**Tuning the maximum atomic spin moment of MnGa (P4/mmm) through the pressure**

To find the pressure at which MnGa (P4/mmm) attains a maximum atomic spin moment of 2.92 μB, within 0.02 μB, we performed a series of r2SCAN calculations with VASP. Since runs are possible only at 0, 3, 6 and 9 GPa, the answer is restricted to these values.

Starting at 0 GPa, we obtain 3.04 μB. With the first run at the edge of the range giving too high a value, the search could continue in one direction only, and the run at 6 GPa then gave 2.87 μB.

Drawing a straight line through the last two points suggests that the target is reached at roughly 4.2 GPa. At the nearest available setting, 3 GPa, the calculation yields 2.95 μB. The search closed without success. Of the two adjacent settings 3 GPa and 6 GPa, whose results enclose the target of 2.92 μB, 3 GPa comes nearer with 2.95 μB, but still lies outside the tolerance, as does the other. Interpolating linearly between them gives about 4.1 GPa for the target.